Problem: find the biaxial strain in its plane for which the maximum zone-centre phonon frequency without LO shift of BiSbTe3 (single layer) is 174 cm⁻¹, within 1 cm⁻¹. Method: calculations with PET-OMAD-S+D3(BJ), carried out in UPET. Runs are possible at -3, -1.5, 0, +1.5 and +3 % and at no other setting.

The first run, at 0 %, gives 180 cm⁻¹. This is too high, and a single run does not show which way to go, so a second run is made at +1.5 %. It gives 174 cm⁻¹. The search is therefore complete after two runs, with the result within the tolerance.